This search finds the pressure for which the minimum direct gap of TiSi2O6 (C222) equals 5.221 eV within 0.020 eV. Calculations: mBJ, VASP 6.6.1. Before the calculations, the structures were relaxed with PBE. Calculations exist for 0, 3, 6 and 12 GPa and for no other settings.

The first run, at 0 GPa, gives 4.951 eV. After a first run at the end of the range that came out too low, only one direction is left. 3 GPa gives 5.101 eV. The linear estimate is about 5.4 GPa. We use 6 GPa, the nearest setting, and obtain 5.213 eV. The value is close enough. The search ends after three runs.